**Finding a crystal with a given refractive index among crystals that contain phosphorus**

Target: a refractive index of 2.882, within 0.030, from a pool of 10 crystals that contain phosphorus. Each run covers one candidate, using r2SCAN in the unnamed code.

Earlier calculations give the minimum direct gap of each candidate, listed below.

| candidate | minimum direct gap (eV) |
|---|---|
| AlGa2AsP2 (C222_1) | 1.8 |
| MgSnAsP (I2_12_12_1) | 1.4 |
| InPSe2S2 (C2) | 2.5 |
| Al4GaAsP4 (R3m) | 2.3 |
| Al5GaAs3P3 (P3m1) | 2.0 |
| MgSiAsP (I2_12_12_1) | 1.6 |
| CdSiAsP (I2_12_12_1) | 1.5 |
| Al2AsP (P-4m2) | 1.8 |
| AgPN2 (I-42d) | 3.1 |
| Ga2InP3 (I-4m2) | 1.6 |

Guiding the search is a trend seen earlier in crystals that contain phosphorus, whose members with a larger minimum direct gap mostly show a lower refractive index. For MgSnAsP, the first candidate, the result is 2.981. The value lies above the target. Next is MgSiAsP, whose minimum direct gap of 1.6 eV is larger, and it gives 2.863. The search is therefore over: this crystal meets 2.882.